Screening crystals that contain palladium for a set value of bulk modulus

Goal: find which of 8 crystals that contain palladium has a bulk modulus of 155 GPa, within 2 GPa. Candidates are calculated one at a time with PW91 in SIESTA.

Earlier calculations give the following volume per atom for the candidates:

```
candidate           volume per atom (Å³)
LuZnAlPd (F-43m)                   17.38
PdSi (CsCl type)                   14.66
PdSi (NiAs type)                   16.07
CuPd (CsCl type)                   13.70
Y4AlPd4Bi (P4/m)                   22.32
Cu3Pd (Cu3Au type)                 12.75
PdIr (P4/mmm)                      14.74
PdSi (P2_13)                       14.75
```

Earlier results for crystals that contain palladium show that those with a larger volume per atom mostly have a lower bulk modulus. This guides the choice.

The first calculation, for Cu3Pd, gives 160 GPa. This is too high, so next is a crystal with a larger volume per atom: CuPd, with 13.70 Å³. It gives 155 GPa. This crystal fits the target within tolerance, so the search stops here.